We have 14 crystals that contain zinc. We want one with a band gap of 0.464 eV, give or take 0.100 eV. Each candidate is calculated separately with r2SCAN in VASP.

We already know the mean nearest-neighbour distance for every candidate from earlier calculations. Here they are.

```
candidate           mean nearest-neighbour distance (Å)
MgZn2S3 (R3m)                                    2.3507
MgZn4O5 (R-3m)                                   2.1241
ZnCd3Se4 (Pm)                                    2.5570
MgZnAg (Cmcm)                                    2.6170
ZnSnN2 (R3m)                                     2.0433
Mg2ZnIn (Imm2)                                   2.8806
MgZn2CdO4 (P1)                                   1.9744
TiZn3 (Cu3Au type)                               2.7438
ZnBi2 (I4/mmm)                                   3.0253
La3ZnO4 (P-43m)                                  2.4040
Zn2GaAgS4 (Aem2)                                 2.3174
ZnPbTe2 (P-4m2)                                  2.7966
Zn3HgTe2Se2 (Pmm2)                               2.5538
ZnGe2O5 (P-1)                                    1.8164
```

We can use earlier results for crystals that contain zinc. In these, a larger mean nearest-neighbour distance usually comes with a smaller band gap. So the mean nearest-neighbour distance helps us choose. Our first choice is Zn2GaAgS4. For it we obtain 1.216 eV. This result is too high. So we pick a crystal with a larger mean nearest-neighbour distance. We choose ZnCd3Se4, whose mean nearest-neighbour distance is 2.5570 Å. It gives 1.153 eV. The value lies above the target. The next candidate should have a larger mean nearest-neighbour distance. ZnPbTe2 has 2.7966 Å, and it gives 0.467 eV. This crystal is the one we wanted. The search ends after three runs.